For AlInCu2O4 (P-3m1), we want to find the thickness of a film with (10-10) faces at which the mean nearest-neighbour distance comes to 1.8978 Å, within 0.0007 Å. We answer this with calculations using MACE-MPA-0+D3(BJ) in MACE. It helps to know from the start that runs are possible only at 5.3, 8, 10.6 and 13.3 Å and at no setting in between.

Our first calculation is at 8 Å, and the result is 1.8938 Å. We are too low so far. A single run does not show which way to go, so a second run at 10.6 Å is needed. It gives 1.8953 Å. That step helped, but the target is still ahead. We continue in the same direction to 13.3 Å, which gives 1.8980 Å. This is close enough to the target of 1.8978 Å, so the search ends after three runs.